# Finding the pressure that gives AlRu (CsCl type) a target mean nearest-neighbour distance

At which pressure does the mean nearest-neighbour distance of AlRu (CsCl type) reach 2.554 Å, within 0.002 Å? We answer this with WC calculations in SIESTA. The available settings are 0, 2.5, 5 and 10 GPa, and no others can be used for a run.

We start at 0 GPa and obtain 2.590 Å. The value so far is too high. Since pressure usually brings the atoms closer together, the next run uses 5 GPa, which gives 2.570 Å. A straight line through the last two runs reaches the target at about 9.0 GPa. The nearest setting available is 10 GPa, and it gives 2.553 Å. With this, we are within the tolerance of the target, and no further runs are needed.